# The biaxial strain in the (001) plane at which AlGa3O6 (Cm) reaches a target minimum direct gap

The aim is to find the biaxial strain in the (001) plane at which the minimum direct gap of AlGa3O6 (Cm) reaches 2.197 eV, to within 0.020 eV. This is determined from calculations with PBE in VASP. Runs can be carried out at 0, +1, +2 and +3 %, and nowhere in between.

Starting at +1 %, the result is 2.340 eV.

This is too high, and a single run does not show which way to move, so a second run is made at 0 %. It gives 2.473 eV.

A straight line through the last two runs reaches the target at about +2.1 %. The nearest available setting is +2 %, which gives 2.191 eV.

This lies within the tolerance, so the search ends here.

All runs described above are listed below in the order in which they were carried out.

```
strain (%),minimum direct gap (eV)
1,2.340
0,2.473
2,2.191
```